## Biaxial strain in the (001) plane required for a given mean nearest-neighbour distance of In4Te3S (Cmmm)

Target: a mean nearest-neighbour distance of 2.938 Å for In4Te3S (Cmmm), within 0.001 Å. Variable: biaxial strain in the (001) plane. Method: PBE in VASP 6.6.1. Only the settings -0.8, 0, +0.8 and +1.6 % are accessible to the calculations.

At 0 %, the first calculation yields 2.946 Å.

-0.8 % is chosen next because the value so far is too high and stretching a crystal usually moves its atoms apart. It gives 2.938 Å. This is within the tolerance of the target, and the search stops after two runs.